At which biaxial strain in the (0001) plane does the minimum direct gap of MgZnO2 (R-3m) come to 2.95 eV, within 0.01 eV? Calculations with revPBE in Quantum ESPRESSO answer this. Before these calculations, all structures had been relaxed with PBEsol. Calculations can be carried out for 0, +0.8, +1.6 and +2.4 % only, and at no other setting.

The first run, at +1.6 %, gives 2.99 eV. Too high. To establish the direction, the next run is at 0 %, which gives 3.10 eV. By a linear estimate, the target lies at about +2.18 %. Running at the nearest available setting, +2.4 %, gives 2.93 eV. The results for the adjacent settings +1.6 % and +2.4 % enclose 2.95 eV, yet each lies outside the tolerance. The closest result belongs to +2.4 % and amounts to 2.93 eV. Joining the two results by a straight line gives an estimate of about +2.13 % for the target.